Task: find the strain along [0001] under uniaxial stress at which the mean nearest-neighbour distance of Al4Pt3Ir (R3) reaches 2.569 Å, within 0.001 Å. Calculations use PBEsol in VASP. The calculations cover -2, -1, 0, +1 and +2 %. No other settings are available.

Run 1 at 0 % gives 2.565 Å. Current result: too low. From physics, stretching a crystal usually moves its atoms apart. So the search moves to +2 %. Result: 2.573 Å. The last two points, joined by a straight line, hit the target near +1.0 %. Next run: +1 %. Result: 2.569 Å. This is within the tolerance. The search ends after three runs.